## Finding a target band gap among crystals of space group R3m

The search covers 9 crystals of space group R3m and looks for a band gap of 2.577 eV ± 0.100 eV. Each candidate gets its own LDA calculation in ABINIT. These calculations use structures relaxed earlier with rev-vdW-DF2. For every candidate, the mean atomic mass is known in advance:

```
candidate  mean atomic mass (u)
InPO3                     38.76
NaPO3                     20.39
BePbTeS                   93.97
AlBN2                     16.45
SrSnI2Br2                103.32
AgPO3                     37.37
BSbN2                     40.15
ScBN2                     20.95
PbIBr                    138.00
```

In crystals of space group R3m, a higher mean atomic mass usually comes with a smaller band gap, according to earlier results. The search relies on this. We start with InPO3. Its band gap comes out as 0.805 eV. The result stays under the target. The next candidate, AlBN2, has a lower mean atomic mass (16.45 u) and gives 3.111 eV. A linear estimate points to a mean atomic mass of roughly 21.62 u. The closest remaining candidate is ScBN2, with 20.95 u. It yields 2.448 eV. Since the value is too low, we choose NaPO3, whose mean atomic mass is lower at 20.39 u. Its result is 2.625 eV. The value falls within the tolerance, which makes this the crystal the search looks for.